Aim: among 10 crystals of space group P3m1, find one with a volume per atom of 18.461 Å³, within 0.600 Å³. Candidates are calculated one by one with PBEsol in GPAW.

The table lists the mean atomic mass of each candidate, which is already known.

\begin{tabular}{lr}
\hline
candidate & mean atomic mass (u) \\
\hline
InAgAuPd & 131.52 \\
TiTeO & 63.82 \\
TaGaGeC & 83.83 \\
CoNiSi & 48.57 \\
HgGeN2 & 75.31 \\
GaIn2SbAs2 & 95.16 \\
ZrNb2MoN4 & 53.63 \\
Cd2SeS & 83.96 \\
CoCuSnBi & 112.54 \\
Ti2NbVCr2N6 & 35.63 \\
\hline
\end{tabular}

Earlier results for crystals of space group P3m1 show that those with a higher mean atomic mass mostly have a larger volume per atom. This guides the choice here, though the rule is drawn from crystals of space group P3m1 only.

First candidate: Ti2NbVCr2N6. It gives 9.122 Å³.

Too low. The next candidate should have a higher mean atomic mass, so HgGeN2 (75.31 u) is tried. It gives 13.778 Å³.

Linear estimate from the last two results: a mean atomic mass of about 115.22 u. The closest remaining candidate is CoCuSnBi, at 112.54 u. It gives 18.282 Å³.

That settles it: CoCuSnBi, with 18.282 Å³, meets the target.